# A search among crystals that contain zinc for a chosen shear modulus

We search 9 crystals that contain zinc for a crystal whose shear modulus is 43.6 GPa to within 1.0 GPa. Each candidate is calculated separately with SevenNet-l3i5, using SevenNet 0.13.0. For each candidate, the volume per atom is available from earlier calculations:

| candidate | structure | volume per atom (Å³) |
|---|---|---|
| CaZnSn2O6 | R3 | 12.925 |
| MgZnHg3Te5 | Cm | 34.920 |
| MgZn3Se4 | P3m1 | 24.516 |
| MgZnCd4N4 | P4/nmm | 15.483 |
| NbZn3 | Cu3Au type | 15.389 |
| ZnCdHgS3 | Imm2 | 24.356 |
| Na6ZnAl2 | C2/m | 27.706 |
| MgZnHg2Se4 | C2 | 28.044 |
| ZnO | rock salt | 10.204 |

Earlier results for crystals that contain zinc show that those with a larger volume per atom mostly have a lower shear modulus, and we use this to guide the choice.

The search begins with ZnO, for which the shear modulus is 60.0 GPa. Because the last result is too high, the next choice is NbZn3, a crystal with a larger volume per atom (15.389 Å³). It gives 42.0 GPa. The result lies below the target, so we pick CaZnSn2O6, whose volume per atom of 12.925 Å³ is smaller. Its result is 43.4 GPa. The result is within the tolerance, so this is the crystal we were looking for.